**A search of crystals of space group Cm for a target minimum direct gap**

Our question is which of 16 crystals of space group Cm has a minimum direct gap equal to 2.88 eV, within a tolerance of 0.10 eV. We answer it by calculating one candidate at a time, with mBJ in VASP. It should be mentioned that the crystal structures were taken from an earlier relaxation with r2SCAN.

To guide the search we use the mean atomic mass, which is known for each candidate and shown in the following table.

```
candidate    mean atomic mass (u)
MgZn7O8                     38.12
Si5Ge5Sn2                   61.75
MgZnSe2                     61.91
Hf2TiGeO8                   50.46
ZrSnPb2Se6                 109.82
Mg2Zn3O5                    32.47
GeSb2Te2S2                  90.78
MgVAsO6                     27.35
YScIn4N6                    56.43
YScGa4N6                    41.40
WSnO5                       54.65
LaLu5Al2O12                 62.99
YScAl4N6                    27.15
Ge2Sb2Se5                   87.07
AlIn4As4P                   81.69
MgGe2SnN4                   43.04
```

Within crystals of space group Cm, earlier results show that the minimum direct gap is mostly smaller when the mean atomic mass is higher. This observation guides the choice that follows. The first candidate is YScAl4N6, with a calculated minimum direct gap of 3.72 eV. Because this is too high, the next run is for MgGe2SnN4, a crystal with a higher mean atomic mass (43.04 u). It yields 2.26 eV. A straight line through the last two results places the target at a mean atomic mass of about 36.29 u. Of the remaining candidates, MgZn7O8 comes nearest, with 38.12 u, and it gives 2.87 eV. This crystal meets the target within the tolerance, which concludes the search.